**Control of the band gap of GeSnO4 (P2/c) by biaxial strain in the (001) plane**

We searched for the biaxial strain in the (001) plane at which the band gap of GeSnO4 (P2/c) equals 1.16 eV to within 0.03 eV. All runs used PBE as implemented in GPAW 26.7.0. Only the settings -2, -1, 0, +1 and +2 % can be computed.

At 0 %, the first calculation gave 1.22 eV. The value was too high, but one run cannot show the direction. We therefore ran a second calculation at -2 % and obtained 1.40 eV. The last two runs define a straight line that meets the target at roughly +0.7 %. The nearest setting we could use was +1 %, and it gave 1.08 eV. No available setting meets the tolerance. The results for 0 % and +1 %, two adjacent settings, lie on either side of 1.16 eV. The better of these is 0 %, giving 1.22 eV. Interpolating linearly between them, the target would be reached at about +0.4 %.